**Selecting from crystals that contain aluminium by minimum direct gap**

Find which of 12 crystals that contain aluminium has a minimum direct gap within 0.10 eV of 0.84 eV. Each candidate is calculated in turn, using PBEsol in VASP. The following table lists the mean nearest-neighbour distance for each candidate, taken from earlier calculations.

| candidate | structure | mean nearest-neighbour distance (Å) |
|---|---|---|
| Sc2Al2GaN5 | R-3m | 2.115 |
| AlGa3InN5 | Cm | 2.046 |
| AlAgTe2 | P-4m2 | 2.672 |
| Al2GaN3 | P-3m1 | 2.042 |
| Sc3Al2GaN6 | C2/m | 2.124 |
| AlCd2AgSe4 | I-42m | 2.490 |
| AlGaSbP | Pm | 2.428 |
| Sc4Al2GaInN8 | Cmmm | 2.107 |
| BaAl2B2O7 | R32 | 1.565 |
| ScAlO3 | Imma | 1.915 |
| Al3InSb3As | Cm | 2.595 |
| Al5InAs6 | Cm | 2.467 |

For crystals that contain aluminium, earlier results show the minimum direct gap is mostly smaller where the mean nearest-neighbour distance is larger. That points the way.

Starting with AlGa3InN5, the calculated minimum direct gap is 1.42 eV. Above target, so the next candidate has a larger mean nearest-neighbour distance. This is Sc3Al2GaN6, at 2.124 Å, giving 0.67 eV. A linear estimate from the last two results gives a mean nearest-neighbour distance of roughly 2.106 Å. The closest remaining candidate is Sc4Al2GaInN8, at 2.107 Å, which gives 0.78 eV. That is close enough to the target, so this crystal is the answer.